# Search for the biaxial strain in the (0001) plane that gives Sb (R-3m) a target minimum optical phonon frequency

The question is at which biaxial strain in the (0001) plane the minimum optical phonon frequency of Sb (R-3m) reaches 108.2 cm⁻¹, within 1.0 cm⁻¹. Calculations with PBE+D3 in CP2K 2026.2 answer it. Only the settings -2, -1, 0, +1 and +2 % are available for runs.

The first run is made at +1 %. It gives 94.3 cm⁻¹.
The value is too low. A single run cannot show the direction. So a second run is made at +2 %, giving 85.5 cm⁻¹.
A straight line through the last two runs reaches the target at about −0.6 %. The nearest available setting is −1 %. It gives 108.1 cm⁻¹.
This value is within the tolerance around the target of 108.2 cm⁻¹. The search is complete after three runs.